### Finding a wanted band gap among crystals of space group R3m that contain selenium

Among 8 crystals of space group R3m that contain selenium, we look for a band gap of 2.8 eV, give or take 0.1 eV. The candidates are calculated one after another using r2SCAN+D3(BJ) in VASP. The crystal structures were relaxed beforehand with PBEsol.

The candidates and their mean atomic mass, which is known in advance, are as follows.

| candidate | mean atomic mass (u) |
|---|---|
| MgZnSe2 | 62 |
| Cd2TeSe | 108 |
| Zn5Te3Se2 | 87 |
| Cd2SeS | 84 |
| Na2Li2TeSe | 44 |
| ZnHgSe2 | 106 |
| ZnHg4Se5 | 126 |
| ZnCdSe2 | 84 |

We let earlier results for crystals of space group R3m that contain selenium guide the choice. In those, the ones with a higher mean atomic mass mostly have a smaller band gap.

1. For Zn5Te3Se2, the first candidate, we obtain 1.1 eV.
2. We need to go up, so we try a lower mean atomic mass: Na2Li2TeSe at 44 u, which gives 2.8 eV.

That lies close enough to 2.8 eV, so this is the crystal the search was meant to find.